## Finding the thickness of a film with (001) faces that gives Co (fcc) a target work function

For Co (fcc), we search for the thickness of a film with (001) faces that gives a work function of 4.391 eV within 0.002 eV, using r2SCAN in the unnamed plane-wave code. All structures use geometries that PBEsol relaxed beforehand. For this question, the data set offers runs at 3.5, 8.7, 13.9 and 19.1 Å and nowhere else.

At 3.5 Å, the first calculation yields 4.487 eV. A value that is too high at the outermost setting leaves only one direction open. The search therefore tries 13.9 Å next and obtains 4.394 eV. That step points the right way but falls short, so we go further, to 19.1 Å, which yields 4.390 eV. With this result inside the tolerance, the search is complete.